The biaxial strain in the (001) plane at which the volume per atom of AlPTe2S2 (C2) reaches 28.90 Å³, within 0.04 Å³, is determined from PBE+D3(BJ) calculations performed with VASP. Only the settings -1.5, 0, +1.5 and +3 % were accessible to the calculations.

An initial run at 0 % yields 28.45 Å³. The current value was too low. Given that stretching a crystal usually gives it more volume, a run at +1.5 % was carried out, and 28.76 Å³ was found. Since the target has not yet been reached, the setting is moved further in the same direction to +3 %, where 28.98 Å³ is obtained. No setting meets the tolerance. The neighbouring settings +1.5 % and +3 % give results either side of the target of 28.90 Å³, but neither lies close enough. The nearer is +3 %, with 28.98 Å³, and a straight line between the two results reaches 28.90 Å³ at about +2.5 %.

The following table gives all runs described above, in the sequence in which they were carried out.

```
strain (%)  volume per atom (Å³)
0                          28.45
1.5                        28.76
3                          28.98
```